Searching point defects in crystals that contain oxygen for a chosen defect formation energy

The search covers 11 point defects in crystals that contain oxygen, looking for one with a defect formation energy of 12.1 eV, within 0.4 eV. Each candidate is calculated separately with PET-OMAD-S+D3(BJ) in UPET 0.3.1. Each candidate's maximum shift of a host atom has been calculated before. The values are as follows.

\begin{tabular}{lrrr}
\hline
candidate & crystal structure & defect & max. shift of a host atom (Å) \\
\hline
CaH2CClO3 & C2/m & Ca vacancy, cell of 31 atoms & 1.0 \\
GeSnO4 & Cmmm & Ge-on-Sn antisite, cell of 24 atoms & 0.1 \\
HfTiO4 & P-42\_1m & Hf-on-Ti antisite, cell of 24 atoms & 0.1 \\
PbTiO3 & P4mm & Ti vacancy, cell of 29 atoms & 1.2 \\
ZrHf2TiO8 & Pmm2 & Zr-on-Hf antisite (site 1 of 2), cell of 24 atoms & 0.0 \\
AlGa2InO6 & R3 & In-on-Al antisite, cell of 40 atoms & 0.2 \\
Cu7AgO4 & P2/m & Cu vacancy (site 3 of 4), cell of 23 atoms & 0.2 \\
Au2O3 & Fdd2 & H interstitial, cell of 31 atoms & 0.1 \\
ZrTi2Pb3O9 & Pm & Zr-on-Ti antisite (5-fold site), cell of 30 atoms & 0.1 \\
Ba3In2SeO5 & P4/mmm & Ba interstitial, cell of 34 atoms & 1.1 \\
SiO2 & P1 & O vacancy (site 4 of 8), cell of 23 atoms & 0.4 \\
\hline
\end{tabular}

Within point defects in crystals that contain oxygen, earlier results link a larger maximum shift of a host atom to a higher defect formation energy in most cases. That link steers the choice.

The first candidate is the Hf-on-Ti antisite in HfTiO4, with a defect formation energy of -1.2 eV.

The result is too low. Aiming higher, we pick a candidate with a larger maximum shift of a host atom, namely the Ti vacancy in PbTiO3 with 1.2 Å, and obtain 12.0 eV.

That is close enough to the target to end the search, after two runs, with this crystal.